Objective: find the biaxial strain in the (010) plane at which the mean nearest-neighbour distance of Al3In2P4N (Cm) reaches 2.283 Å within 0.002 Å. Each run is a PBEsol calculation in SIESTA 5.4.2. Runs are available only at the following settings: -2, -1, 0, +1 and +2 %.

The initial calculation at 0 % yields 2.274 Å.
Because stretching a crystal usually moves its atoms apart, and the value obtained so far is too low, the search moves to +1 %. This run gives 2.283 Å.
The result agrees with the target of 2.283 Å within the tolerance. The search is complete after two runs.